## Setting the volume per atom of TiSiO4 (I-4m2) by varying the strain along [110] under uniaxial stress

The aim is the strain along [110] under uniaxial stress at which TiSiO4 (I-4m2) has a volume per atom of 10.02 Å³, to within 0.01 Å³. Calculations use PBEsol in VASP. Only the settings -1.2, 0, +1.2 and +2.4 % are available for calculation, and no values in between can be run.

The search begins at +2.4 %, with a result of 10.14 Å³. It is known that stretching a crystal usually gives it more volume. Because the current value is too high, the next run used +1.2 % and obtained 10.10 Å³. A straight line through the last two runs reaches the target at about −1.2 %. The nearest available setting, −1.2 %, gives 10.02 Å³. That result is within the tolerance, and the search stops after three runs.

For reference, the runs described so far are listed below in the order of their execution.

```
strain (%)  volume per atom (Å³)
2.4                        10.14
1.2                        10.10
−1.2                       10.02
```